To find which of 14 crystals that contain molybdenum reaches a minimum direct gap of 2.421 eV within 0.030 eV, the candidates are calculated in turn with PBE+D3(BJ) in VASP.

Earlier calculations provide the volume per atom for every candidate, as shown in the following table.

| candidate | volume per atom (Å³) |
|---|---|
| Mo2SeS3 (P-3m1) | 17.862 |
| W3MoSe2S6 (P3m1) | 17.954 |
| MoSeS (C2/m) | 18.574 |
| TaNbMo2O11 (R3m) | 15.645 |
| Mo2TeSe3 (Pmm2) | 20.884 |
| WMo2Se2S4 (Cm) | 18.104 |
| WMo3Se8 (Imm2) | 19.772 |
| Mo4Se7S (Cm) | 19.434 |
| Mo4Se7S (P3m1) | 19.409 |
| WMoTeSe3 (Pmc2_1) | 20.987 |
| WMoTeS3 (Pmn2_1) | 19.113 |
| TaReMo2S8 (Pmm2) | 17.486 |
| W3MoTe8 (Pmm2) | 24.239 |
| WMoTe4 (C2/m) | 24.201 |

For crystals that contain molybdenum, earlier results indicate that the minimum direct gap is mostly smaller where the volume per atom is larger. The search uses this to decide which candidate to try.

The search begins with WMoTeS3, which gives 1.234 eV. The last result falls short of the target, so TaNbMo2O11 is calculated next, with a smaller volume per atom of 15.645 Å³. It gives 2.412 eV. That meets the target of 2.421 eV within the tolerance, and the search stops after two runs.